**Finding the share of Pd replaced by Pt that gives Pd (fcc) the wanted volume per atom**

We seek the share of Pd replaced by Pt at which Pd (fcc) attains a volume per atom of 15.76 Å³ to within 0.01 Å³, determining it through SevenNet-0 calculations in SevenNet 0.13.0. Calculations are available only at 0, 25, 50, 75 and 100 %, so the answer has to be drawn from these settings.

The first run, at 25 %, gives 15.49 Å³. Being too low, the value calls for a second run to find the direction, and at 0 % this yields 15.47 Å³. Since the last step led away from the target, the calculation is placed on the other side at 50 % and returns 15.56 Å³. Since the change so far is in the right sense but too small, the calculation is repeated further along at 100 % and yields 15.75 Å³. This value is within the tolerance of the target, so no further runs were needed, and the search was complete after four runs.